How to find the share of Sb replaced by P that gives GaAlSb2 (Cm) a wanted lattice parameter b

At which share of Sb replaced by P does the lattice parameter b of GaAlSb2 (Cm) reach 3.8951 Å, within 0.0300 Å? We answer this with calculations using SevenNet-0 in SevenNet. Runs are available at 0, 25, 50, 75 and 100 % and at no other settings.

To begin, we try 25 %. The result is 4.2506 Å. That is too high. With one run we cannot yet tell which way to go, so we try 0 % next and get 4.4040 Å. From a linear estimate through the last two runs we get about 83 %, so we run at the nearest available setting, 75 %. It gives 3.9678 Å. That was a step the right way but too small. Going on to 100 % gives 3.8938 Å. We are now close enough to the target of 3.8951 Å, and the search is complete after four runs. Interpolated between the runs, the setting for exactly 3.8951 Å is about 99.6 %.